Target minimum direct gap in crystals that contain tungsten: candidate search

15 crystals that contain tungsten are candidates. Goal: minimum direct gap 1.63 eV within 0.06 eV. The minimum direct gap of each is computed in turn with PBE+rVV10L in VASP 6.6.1.

For each candidate, the mean nearest-neighbour distance is already available from earlier calculations. Values are listed below.

\begin{tabular}{lrr}
\hline
candidate & structure & mean nearest-neighbour distance (Å) \\
\hline
WMoTe2Se2 & P-6m2 & 2.64 \\
WMoTe2Se2 & P3m1 & 2.61 \\
WS2 & R3m & 2.41 \\
WSeS & P-3m1 & 2.46 \\
WTeSe & P3m1 & 2.63 \\
W2SeS3 & P3m1 & 2.44 \\
WMoSe4 & P-6m2 & 2.54 \\
W2TeSe3 & P3m1 & 2.58 \\
WTeSe & P-3m1 & 2.62 \\
WMoS4 & P-6m2 & 2.41 \\
Cd2WMoO8 & P2 & 1.91 \\
WTe2 & P6\_3/mmc & 2.73 \\
WO3 & ReO3 type & 1.91 \\
WMoTe4 & P-6m2 & 2.73 \\
WS2 & P6\_3/mmc & 2.42 \\
\hline
\end{tabular}

The choice relies on earlier results for crystals that contain tungsten: where the mean nearest-neighbour distance is larger, the minimum direct gap is mostly smaller.

Candidate 1, WTeSe (P3m1): minimum direct gap 0.39 eV.

The value is too low. Cd2WMoO8, with a smaller mean nearest-neighbour distance of 1.91 Å, comes next and gives 2.52 eV.

Too high. Next is WS2 (R3m), with the larger mean nearest-neighbour distance of 2.41 Å, giving 1.87 eV.

The last two results, joined by a straight line, place the target near a mean nearest-neighbour distance of 2.59 Å. W2TeSe3, with 2.58 Å, is closest of those left. Result: 1.13 eV.

By a linear estimate from the last two results, the target lies at about 2.47 Å in mean nearest-neighbour distance. Next is WSeS (2.46 Å): 1.67 eV.

This crystal satisfies the search for 1.63 eV. Total: five runs.